**A target volume per atom among crystals that contain oxygen**

This search looks for a volume per atom of 10.87 Å³, within 0.20 Å³, among 12 crystals that contain oxygen. Each candidate is calculated in turn with rigid-ion Morse in LAMMPS. We list the candidates together with their known mean atomic masses.

| candidate | structure | mean atomic mass (u) |
|---|---|---|
| Zr2SiGeO8 | P2/m | 34 |
| Sr2TiSnO6 | P4/mcc | 44 |
| MnNiO2 | P2/m | 36 |
| TiMnNiO4 | Imma | 32 |
| SrMgO2 | Cmcm | 36 |
| Ba3SnO5 | I4/mcm | 68 |
| TiSi2Ge4SnO16 | Pmm2 | 32 |
| ZnSiO3 | Cm | 28 |
| MgGeSnO5 | Amm2 | 37 |
| ZnAl2SnO6 | P-6m2 | 33 |
| Ba2CaTi3O9 | P4/mmm | 40 |
| SiGeSn6O16 | Pmmm | 45 |

Earlier results for crystals that contain oxygen show that a higher mean atomic mass mostly goes with a larger volume per atom. This trend guides the choice of candidates. Our first candidate, MgGeSnO5, yields 11.81 Å³. This exceeds the target. The next candidate has a lower mean atomic mass. We choose ZnAl2SnO6, with 33 u, which yields 10.71 Å³. The target, 10.87 Å³, is thus met by this crystal. In total the search took two runs.